# Search over strain along [0001] under uniaxial stress for a target density in GeSnSe4 (P-3m1)

This entry tracks a search over strain along [0001] under uniaxial stress for GeSnSe4 (P-3m1). The target is a density of 5.68 g/cm³ within 0.01 g/cm³, and each run uses r2SCAN+D3(BJ) in GPAW 26.7.0. Runs can be done at -2.4, -1.2, 0, +1.2 and +2.4 % only.

A first run is made at 0 % and gives 5.74 g/cm³. Current result is too high, and stretching a crystal usually lowers its density. That points to +2.4 %, which comes out at 5.62 g/cm³. A straight line through the last two runs reaches the target near +1.2 %. The nearest available setting is +1.2 %, which gives 5.68 g/cm³. That is within tolerance, so the search stops here.